# Finding the biaxial strain in the (0001) plane that gives Zn3CdSe2S2 (P3m1) a chosen mean nearest-neighbour distance

The task is to find the biaxial strain in the (0001) plane at which Zn3CdSe2S2 (P3m1) has a mean nearest-neighbour distance of 2.425 Å, to within 0.001 Å. The calculations use SevenNet-l3i5 in SevenNet 0.13.0. Only the following settings are available for runs: -3.6, -2.4, -1.2 and 0 %.

The run at 0 % comes first and gives 2.444 Å. At this stage the value is too high. Physics helps with the next step: stretching a crystal usually moves its atoms apart. We therefore choose -2.4 %, which gives 2.425 Å. We have reached the target of 2.425 Å within the tolerance, which ends the search.